We have 16 crystals of space group P4/mmm. We look for one with a maximum zone-centre phonon frequency without LO shift of 757 cm⁻¹, within 20 cm⁻¹. Each candidate is calculated separately with SevenNet-l3i5, using SevenNet.

The mean atomic mass of each candidate is already known. It is listed below.

| candidate | mean atomic mass (u) |
|---|---|
| ScVZn2 | 56.66 |
| K2TaNbS6 | 54.44 |
| TaAlGe2O6 | 44.92 |
| LiNb2BiO6 | 49.77 |
| Sr2Ni2O5 | 41.40 |
| Ba2TiVO6 | 46.95 |
| BaSrTi2S6 | 51.30 |
| LuAl2GaO6 | 39.47 |
| NaNb4O5F | 44.87 |
| LaGa2BiO6 | 58.33 |
| NaYPb2O6 | 62.23 |
| AuPdSn4 | 129.71 |
| Sr2RuPbO6 | 57.95 |
| KLaHf2Se6 | 100.88 |
| Mg3ZnSe4 | 56.77 |
| Ba3ZrNb2O9 | 55.53 |

To choose, we look at earlier results for crystals of space group P4/mmm. There, a lower maximum zone-centre phonon frequency without LO shift mostly goes with a higher mean atomic mass.

The search begins with NaYPb2O6, which gives 598 cm⁻¹. The result lies below the target. So we turn to TaAlGe2O6, which has a lower mean atomic mass of 44.92 u. Its value is 754 cm⁻¹. So this is the crystal we wanted. The search took two runs.